The question is which of the 9 crystals of space group Cmcm reaches a mean nearest-neighbour distance of 2.464 Å within 0.040 Å. Each candidate gets its own calculation with vdW-DF-cx in SIESTA 5.4.2. For all candidates the mean atomic mass is known in advance.

```
candidate  mean atomic mass (u)
WO3                          58
Al2In                        56
CsYHgSe3                    110
Ti2NbN3                      38
TaNbSe5                      96
LiNbSe2O7                    34
Au2PbP2                     133
NbAgSe2O7                    43
NbAuSe2O7                    51
```

Earlier results on crystals of space group Cmcm give a trend. Where the mean atomic mass is higher, the mean nearest-neighbour distance is mostly larger. The choice of candidate follows it.

The first calculation, for WO3, gives 1.823 Å.

That is too low. The next candidate has a higher mean atomic mass. It is CsYHgSe3, at 110 u, and it gives 2.849 Å.

A linear estimate from the last two results gives a mean atomic mass of about 90 u. The nearest remaining candidate is TaNbSe5, with 96 u. Its result is 2.437 Å.

This crystal is the one sought. No further candidates need checking.